Looking among 10 films that contain palladium for a density of states near the Fermi level of 0.46 states/eV per atom within 0.04 states/eV per atom. Density of states near the Fermi level is calculated for one candidate at a time, with optB88-vdW in CP2K 2026.2. Mean nearest-neighbour distance for each candidate, from earlier calculations:

| candidate | crystal structure | film | mean nearest-neighbour distance (Å) |
|---|---|---|---|
| SrPd2As2(100) | I4/mmm | 4.4 Å | 2.61 |
| AgPd2(110) | – | 8 Å, Ag at the surface | 2.79 |
| NiPdSiGe(100) | – | 8 Å, Ge at the surface | 2.37 |
| Pd2Pt(110) | – | 8 Å, Pt at the surface | 2.71 |
| CuPd2(110) | – | 8 Å, Cu at the surface | 2.60 |
| Ni5Pd5Pt2Si5Ge3(100) | – | 8 Å, Pt at the surface | 2.35 |
| Zr2Ni5Pd5Si5Ge3(100) | – | 8 Å, Zr at the surface | 2.40 |
| Ni3PdSi4(001) | – | 11 Å, Pd at the surface | 2.29 |
| Ta2Ni5Pd5Si5Ge3(100) | – | 8 Å, Ta at the surface | 2.39 |
| PdSi(001) | Pnma | 9.1 Å | 2.44 |

Earlier results for films that contain palladium show that those with a larger mean nearest-neighbour distance mostly have a higher density of states near the Fermi level. This guides the choice.

Start with CuPd2(110). Its density of states near the Fermi level is 1.38 states/eV per atom. To bring the result down, NiPdSiGe(100) was tried, having a smaller mean nearest-neighbour distance of 2.37 Å. It gives 0.44 states/eV per atom. That meets the target. The search ends with this crystal after two runs.